At what pressure does the mean nearest-neighbour distance of SrCaSn2O6 (Fm-3m) come to 2.1693 Å, within 0.0020 Å? To find out, we ran revTPSS calculations in VASP at several settings. The calculations can only be carried out at 0, 2.5, 5 and 7.5 GPa, so the answer has to come from among these settings.

Starting from 0 GPa, the result is 2.1992 Å.

Our current value is too high. Physics points the way here: pressure usually brings the atoms closer together. Following that, we moved to 2.5 GPa and obtained 2.1883 Å.

From a straight line through the previous two points, the target should lie at roughly 6.9 GPa. Running at the nearest setting, 7.5 GPa, gives 2.1686 Å.

This lies within the tolerance of the target, so the search ends here, after three runs.